The question is which thickness of a film with (11-20) faces brings the mean nearest-neighbour distance of Si2GeC (P3m1) to 1.9387 Å, within 0.0040 Å. Calculations with WC in SIESTA answer it. Runs are possible only at 3.4, 5.1, 6.8 and 8.5 Å.

Run one is at 5.1 Å. It gives 2.0076 Å.

The value exceeds the target. One run cannot show which way to go. A second run at 3.4 Å gives 1.9396 Å.

This is within the tolerance. The search ends.